The question is which biaxial strain in the (0001) plane brings the maximum zone-centre phonon frequency without LO shift of AlGaIn2Sb4 (P3m1) to 302 cm⁻¹, within 1 cm⁻¹. Calculations with PBEsol in the unnamed plane-wave code answer it. Runs are possible only at -2.4, -1.2, 0, +1.2 and +2.4 %.

At 0 %, the first result is 307 cm⁻¹. The value is too high, and one run gives no direction. So the next run is at -2.4 %. It gives 315 cm⁻¹. Fitting a straight line to the last two points puts the target at about +1.5 %. The run at +1.2 %, the nearest option, gives 302 cm⁻¹. The search is done. The setting +1.2 % gives 302 cm⁻¹, which meets the target.